**Looking through crystals that contain selenium for a set value of band gap**

Using PBE+D3(BJ) in CP2K 2026.2, we go through 14 crystals that contain selenium one at a time, looking for a band gap of 0.49 eV within 0.05 eV. Each candidate's mean atomic mass is known in advance, and the table lists it.

| candidate | structure | mean atomic mass (u) |
|---|---|---|
| GaIn5Se4S2 | Cm | 85.32 |
| Hg6Te3SeS2 | P31m | 144.12 |
| Sn3Te2Se4 | P-3m1 | 103.02 |
| CaCu2SnSe4 | I-42m | 75.22 |
| Al4SeS3 | P3m1 | 35.38 |
| Zn2TeSe | Pmc2_1 | 84.33 |
| Na2La2SeO3 | Imm2 | 56.35 |
| MgPb5Te3Se3 | P3m1 | 140.00 |
| InCuGeSe4 | I-4 | 80.98 |
| Ga2Tl2Se3S | P3m1 | 102.15 |
| Al2Ga4Tl6Se9S3 | Cm | 98.59 |
| Al2SeS2 | P-3m1 | 39.41 |
| Cd2Hg2Te2SeS | Pmm2 | 124.03 |
| In2Se3 | R-3m | 93.31 |

Among crystals that contain selenium, a higher mean atomic mass mostly goes with a smaller band gap, according to earlier results. That helps us pick the next candidate.

The first candidate, Hg6Te3SeS2, comes out at 0.00 eV.

Below the target, so we choose Cd2Hg2Te2SeS, whose mean atomic mass of 124.03 u is lower, and obtain 0.00 eV.

That is too low, so next we take a crystal with a lower mean atomic mass: Al2Ga4Tl6Se9S3, whose mean atomic mass is 98.59 u. It gives 0.19 eV.

Drawing a straight line through the two latest results, we expect the target near a mean atomic mass of 58.42 u. We take Na2La2SeO3 (56.35 u) and get 2.37 eV.

By a linear estimate, the target should sit at a mean atomic mass near 92.78 u. So we try In2Se3, whose mean atomic mass of 93.31 u is closest, and obtain 0.00 eV.

Going by a straight line through the last two points, a mean atomic mass of about 85.67 u should hit the target. The nearest candidate left is GaIn5Se4S2 (85.32 u), giving 0.47 eV.

Close enough to 0.49 eV. This crystal is the one we were after.